Matching a wanted formation energy within crystals that contain aluminium

We want a crystal with a formation energy of -0.268 eV/atom, give or take 0.020 eV/atom, from a set of 13 crystals that contain aluminium. Each candidate gets its own PBE calculation in SIESTA.

From earlier calculations, we already know the volume per atom of every candidate. The table lists them.

| candidate | volume per atom (Å³) |
|---|---|
| Al8Co2NiPt (P422) | 14.8 |
| Al6Cu5Pt (Pmmm) | 13.7 |
| AlGaSbAs (Pmm2) | 27.2 |
| Al3Ga2InP5N (Cm) | 20.0 |
| Al6Ir (I4/mmm) | 15.9 |
| YAl6Cu6 (Immm) | 14.7 |
| Al5In3Bi2Sb4P2 (Cm) | 30.8 |
| CrAlMo4N6 (R3) | 9.6 |
| Al3InN4 (Pmmm) | 9.8 |
| Al2GaInN4 (Pm) | 12.3 |
| TiAlSb2O6 (Pmm2) | 12.8 |
| Al4Ni3 (C2/m) | 14.5 |
| TiAl8Ir3 (Cmmm) | 18.1 |

The choice is guided by earlier results for crystals that contain aluminium. There, crystals with a larger volume per atom mostly had a higher formation energy. First up is Al5In3Bi2Sb4P2, with a formation energy of -0.115 eV/atom. Since the result is too high, we turn to AlGaSbAs, which has a smaller volume per atom (27.2 Å³). It gives -0.272 eV/atom. This is the crystal we were looking for, so the search stops here.